This problem asks for the biaxial strain in the (010) plane that brings the volume per atom of Si4Ge5Sn (Cm) to 23.24 Å³, within 0.07 Å³. Each run is a PET-OMat-S calculation in UPET. The settings for which runs can be made are limited to 0, +1.2, +2.4 and +3.6 %. Values between or beyond these cannot be calculated.

Starting at +2.4 %, the calculation gives 24.17 Å³.

The result so far is too high, and since stretching a crystal usually gives it more volume, the setting +1.2 % is the appropriate next step. It gives 23.72 Å³.

Drawing a straight line through the last two points puts the target near -0.1 %. The next run is therefore made at 0 %, the nearest available setting, and gives 23.29 Å³.

The result agrees with the target of 23.24 Å³ within the tolerance, so the search is complete after three runs.

The table below summarises every run described so far, arranged in the order of execution.

```
strain (%)  volume per atom (Å³)
2.4                        24.17
1.2                        23.72
0                          23.29
```